Selection of a crystal from sheets that contain lead by its energy above the bulk

This search covers 9 sheets that contain lead. It looks for an energy above the bulk of 1.0 J/m², within 0.1 J/m². Each run is an r2SCAN+rVV10 calculation in the unnamed plane-wave code for a single candidate.

For each candidate, the layer spacing was calculated earlier. The table below collects these values.

| candidate | form | layer spacing (Å) |
|---|---|---|
| PbSnS2 | 5 layers | 5.865 |
| PbBi2Te4 | 2 layers | 14.285 |
| SnPbTeSe2 | 3 layers | 10.120 |
| PbSeO3 | 3 layers | 4.195 |
| PbBr2 | 3 layers | 6.277 |
| PbI2 | 2 layers | 7.081 |
| SiPbTeC | 2 layers | 8.440 |
| SnPb3O4 | 2 layers | 5.074 |
| ZnPbO2 | 2 layers | 4.385 |

The choice of candidates relies on earlier results for sheets that contain lead. There, the energy above the bulk mostly falls as the layer spacing rises. Those with a larger layer spacing mostly have a lower energy above the bulk.

First, PbBr2 is tried. Its energy above the bulk is 0.2 J/m².

The last result is too low. A crystal with a smaller layer spacing is next. This is PbSeO3, with a layer spacing of 4.195 Å. It gives 1.0 J/m².

This crystal is the one sought. The search ends after two runs.